Identification of a crystal with a target electron affinity among films that contain aluminium

The question to be answered is which of 8 films that contain aluminium has an electron affinity of 3.98 eV, within 0.04 eV. The electron affinity is calculated for one candidate at a time with HSEsol in VASP. Before the values were computed, the structures were relaxed with r2SCAN. The table below lists the band gap of the candidates, taken from earlier calculations.

| candidate | crystal structure | film | band gap (eV) |
|---|---|---|---|
| AlInAs2(11-20) | P3m1 | 4.1 Å | 2.55 |
| AlGa4P5(11-20) | R3m | 3.8 Å | 2.65 |
| AlGaSbAs(11-20) | R3m | 8.3 Å | 1.44 |
| ScAl2InN4(11-20) | P3m1 | 5.0 Å | 1.98 |
| Al3AsPN(11-20) | P3m1 | 7.3 Å | 2.05 |
| AlIn2As3(100) | I-4m2 | 6.3 Å | 0.90 |
| Al4InSb4P(100) | I-4 | 19.2 Å | 1.07 |
| AlBN2(11-20) | P3m1 | 5.7 Å | 3.58 |

Earlier results for films that contain aluminium show that those with a larger band gap mostly have a smaller electron affinity. This is used to guide the choice of the next candidate. ScAl2InN4(11-20) is calculated first. The result is 3.28 eV. As the result is too low, Al4InSb4P(100) is taken next, its band gap of 1.07 eV being smaller. The calculation gives 4.27 eV. A straight line through the last two results puts the target at a band gap of about 1.34 eV. Of the remaining candidates, AlGaSbAs(11-20) comes nearest (1.44 eV), and it gives 3.90 eV. On the basis of the results obtained and the rule used to guide the search, the required crystal is expected to have a band gap between 1.07 eV and 1.44 eV. None of the candidates not yet calculated falls within this interval. The closest value found is that of AlGaSbAs(11-20), 3.90 eV, and the search is therefore ended after three runs.